The share of Co replaced by Ni is sought at which the volume per atom of MnAlCoSi (F-43m) reaches 11.439 Å³, within 0.010 Å³. This is answered by calculations with PBE in the unnamed code. Available settings: 0, 25, 50, 75 and 100 %. No other settings can be run.

The first run is made at 75 %. It gives 11.351 Å³. This is too low. From one run, the direction is not known. So a second run is made at 100 %. It gives 11.445 Å³. The result is close enough to 11.439 Å³, and the search is complete. Interpolated between runs, the exact value 11.439 Å³ would lie at about 98.4 %.